# A crystal with the wanted band gap among crystals of space group C2

We search 9 crystals of space group C2 for one with a band gap of 0.99 eV, give or take 0.08 eV, running r2SCAN in GPAW for one candidate at a time. Earlier calculations give the mean nearest-neighbour distance for each candidate, listed in the table below.

```
candidate     mean nearest-neighbour distance (Å)
MgV2ZnF10                                   1.926
Si11Ge                                      2.361
Ti2WSi5Ge                                   2.541
HfSi2GeO8                                   1.664
Ti4AlSi4Ge3                                 2.575
Zr3Ge3N8                                    1.891
CsRbPdBr3Cl3                                2.683
Ge3Sn3N8                                    1.888
ZrWSi2Ge2                                   2.574
```

For crystals of space group C2, earlier results link a larger mean nearest-neighbour distance to a smaller band gap in most cases. That guides which candidate comes next. We start with Si11Ge and get 0.76 eV. The result lies below the target. Next is MgV2ZnF10, whose mean nearest-neighbour distance is smaller (1.926 Å), and it yields 1.06 eV. That settles it. This crystal is the one sought, found after two runs.